## Finding the biaxial strain in the (001) plane that gives TiAlPt2 (P4/mmm) a wanted maximum zone-centre phonon frequency without LO shift

At what biaxial strain in the (001) plane does TiAlPt2 (P4/mmm) have a maximum zone-centre phonon frequency without LO shift of 358.3 cm⁻¹, to within 0.5 cm⁻¹? I find out with calculations in the unnamed code, using PBEsol. Calculations can be done at -3, -2, -1 and 0 % and at no other settings.

Beginning with −3 %, I get 359.9 cm⁻¹. I began at an extreme setting, and the value came out too high. That leaves the settings on a single side, and of these I take −1 % next. The result is 352.5 cm⁻¹. Since −3 % and −1 % bracket the target, I try −2 %, which lies between them, and get 358.6 cm⁻¹. This result lies close enough to 358.3 cm⁻¹, and the search ends after three runs. The runs, interpolated, place the exact value 358.3 cm⁻¹ near −1.95 %.